The substitution energy should be 4.731 eV, within 0.200 eV. Candidates: 12 gold-doped crystals, calculated in turn with PBE in Quantum ESPRESSO 7.5. The table lists the change in volume per atom of each candidate, taken from earlier calculations.

```
candidate,crystal structure,defect,change in volume (%)
PtIr3,Cmmm,"Au-doped, cell of 32 atoms",0.4
Pt2Rh,CdI2 type,"Au-doped, +1.5% biaxial strain in the (0001) plane, cell of 27 atoms",0.6
ZnBeO2,I-42d,"Au-doped, cell of 40 atoms",1.6
Pt,hcp,"Au-doped, cell of 36 atoms",0.3
MnZn,CsCl type,"Au-doped, cell of 32 atoms",1.2
MgSn2O3,P2_1/m,"Au-doped, cell of 24 atoms",2.2
Hf2NiPtGe2,P-4m2,"Au-doped, cell of 24 atoms",2.5
PdPt3Si4,Pm,"Au-doped, cell of 32 atoms",0.9
SrIr2,cubic Laves,"Au-doped, cell of 24 atoms",1.1
Na2Pt,Cmcm,"Au-doped, +1.5% biaxial strain in the (10-10) plane, cell of 24 atoms",0.5
PdIrGe,P4/nmm,"Au-doped, cell of 24 atoms",1.2
MgZnGeO4,Imma,"Au-doped, cell of 28 atoms",3.4
```

Among gold-doped crystals, a larger change in volume per atom has mostly gone with a higher substitution energy in earlier results. The search uses this to pick candidates.

First candidate: Au-doped MgSn2O3, substitution energy 5.663 eV. To bring the value down, Au-doped ZnBeO2 is chosen for its smaller change in volume per atom (1.6 %). Result: 4.653 eV. This crystal matches the target within the tolerance, which ends the search after two runs.